### Finding the biaxial strain in the (001) plane at which MgSiO3 (Pbcn) reaches a target mean nearest-neighbour distance

To find the biaxial strain in the (001) plane that brings the mean nearest-neighbour distance of MgSiO3 (Pbcn) to 1.703 Å (tolerance 0.001 Å), we ran a series of PET-OMAD-S+D3(BJ) calculations in UPET. Within this study, runs can be made at -2.4, -1.2, 0, +1.2 and +2.4 % and at no other setting.

We started at +2.4 %, which gives 1.708 Å. At this stage the result was too high. It is known that stretching a crystal usually moves its atoms apart, so 0 % was chosen next, giving 1.698 Å. The linear estimate from the last two runs is about +1.2 %. Choosing the nearest setting, +1.2 %, gives 1.703 Å. This lies within the tolerance, and the search for 1.703 Å ended after three runs.